We look for the share of In replaced by Mn that brings the distance to the site's neighbours of InAs (zinc blende) to 2.6799 Å, within 0.0100 Å, using SevenNet-l3i5 calculations in SevenNet. Only the settings 0, 6.25, 12.5 and 25 % are available for calculation.

The first run, at 6.25 %, gives 2.5130 Å. We are below the target but cannot yet tell which way to move, so the next run uses 25 % and returns 2.4759 Å.

The last step went the wrong way, so we try 0 %, on the other side. It gives 2.6811 Å. This one is within the tolerance, and the search finishes. Exactly 2.6799 Å would come, by interpolation between the runs, at about 0.04 %.